### Choice of the pressure for a wanted density in NaBr2F (P4/mmm)

The pressure is sought at which the density of NaBr2F (P4/mmm) reaches 4.01 g/cm³, within 0.01 g/cm³. This is answered by calculations with LDA in VASP 6.6.1. Available settings: 0, 0.5, 1 and 1.5 GPa. No other settings can be run.

At 0 GPa, a first value of 3.85 g/cm³ is obtained.

0.5 GPa is chosen next. The reason is that the current value is too low and pressure raises the density. The run at 0.5 GPa gives 3.91 g/cm³.

The last two runs are joined by a straight line. It meets the target at about 1.33 GPa. At 1.5 GPa, the nearest setting, 4.03 g/cm³ is found.

The results at 0.5 GPa and 1.5 GPa lie on either side of the target. A run at 1 GPa, between the two, gives 3.97 g/cm³.

Between 1 GPa and 1.5 GPa, no further settings are available. The target of 4.01 g/cm³ falls between their results, but neither is within the tolerance. The closer value, 4.03 g/cm³, is given by 1.5 GPa. By a straight line between the two results, the target would be reached at about 1.33 GPa.